Aim: a crystal among 12 crystals that contain magnesium with a mean nearest-neighbour distance of 2.74 Å, within 0.04 Å. Method: PBE in GPAW, one candidate at a time.

I use the known mean atomic mass of each candidate, given in this table:

| candidate | structure | mean atomic mass (u) |
|---|---|---|
| MgSe | wurtzite | 51.64 |
| MgZnTe2 | Cmmm | 86.22 |
| Mg4SiSn3N8 | P3m1 | 37.09 |
| MgHgS2 | R3m | 72.25 |
| MgZnCl4 | Cmmm | 38.58 |
| MgSnTeS | P4/mmm | 75.67 |
| MgPd | P4/mmm | 65.36 |
| MgTe | wurtzite | 75.95 |
| BaMgHfTiO6 | F-43m | 48.40 |
| MgZnO2 | Pmc2_1 | 30.42 |
| Mg3Si2SnN6 | P31m | 27.65 |
| SrMg2Bi2 | P-3m1 | 110.84 |

Guide for the search: among crystals that contain magnesium, earlier results show that a higher mean atomic mass mostly comes with a larger mean nearest-neighbour distance.

1. My first calculation is for MgSe. It gives 2.59 Å.
2. With the result below the target, I go to a higher mean atomic mass and calculate MgHgS2 (72.25 u). It gives 2.50 Å.
3. For MgHgS2, the value went the wrong way, contrary to the rule of thumb, so the mean atomic mass does not decide everything. I go on. With the result below the target, I go to a higher mean atomic mass and calculate MgZnTe2 (86.22 u). It gives 2.71 Å.

This is the crystal sought. The search is complete.